Finding the biaxial strain in the (010) plane that gives FeB (Pnma) a chosen volume per atom

We want the volume per atom of FeB (Pnma) to come to 7.87 Å³, within 0.02 Å³, and ask which biaxial strain in the (010) plane achieves this. The answer comes from PET-OMat-S calculations in UPET 0.3.1. The choice is restricted to -2, -1, 0, +1 and +2 %, since these are the only settings at which a run can be made.

The search opens with a run at +2 %, which gives 8.15 Å³. So far the value is too high. Physics gives a clear hint here: stretching a crystal usually gives it more volume. Following that hint, we move to 0 % and obtain 7.97 Å³.

A linear estimate from the last two runs puts the target near -1.1 %. The nearest setting we can use is -1 %, and it gives 7.88 Å³. That is close enough to the target of 7.87 Å³, so we stop.